The strain along [010] under uniaxial stress is sought at which Ba2Bi2Se3O2 (C2/m) has a mean nearest-neighbour distance of 2.4954 Å, within 0.0005 Å, using calculations with PET-MAD-S 1.6 in UPET. No settings other than -1.5, -0.75, 0, +0.75 and +1.5 % were accessible to the calculations.

Starting at 0 %, the result is 2.4905 Å. The value so far is too low. Since stretching a crystal usually moves its atoms apart, the next setting is +1.5 %, which gives 2.4953 Å. This is close enough to the target, and two runs suffice.